Using PBE in GPAW, we look for the strain along [010] under uniaxial stress that brings the volume per atom of Na2TaNbO6 (Amm2) to 12.810 Å³, within 0.007 Å³. You may choose only among 0, +0.8, +1.6 and +2.4 %, since no other settings can be run.

As a starting point, we take 0 %. The result is 12.669 Å³. To correct a value that is too low, we use the fact that stretching a crystal usually gives it more volume. This leads to +1.6 %, and the run gives 12.761 Å³. A straight line through the last two runs reaches the target at about +2.45 %. The nearest available setting is +2.4 %, which gives 12.811 Å³. Since this is close enough to 12.810 Å³, the search is complete.